### Finding the strain along [0001] under uniaxial stress that gives Be (hcp) a chosen uniaxial stress

The question here is which strain along [0001] under uniaxial stress brings the uniaxial stress of Be (hcp) to 8.300 GPa, with a tolerance of 0.900 GPa. The runs were done with PBEsol in the unnamed code. We can run the calculations at -2.4, -1.2, +1.2 and +2.4 %, and at no other settings.

The first run, at −1.2 %, gives −4.767 GPa. The value so far is too low. Since more stretching needs more tensile stress, the next run uses +1.2 %, which gives 4.680 GPa. A linear estimate from the last two runs puts the target near +2.1 %. We run at +2.4 %, the closest setting available, and get 8.864 GPa. That is within the tolerance, which ends the search after three runs.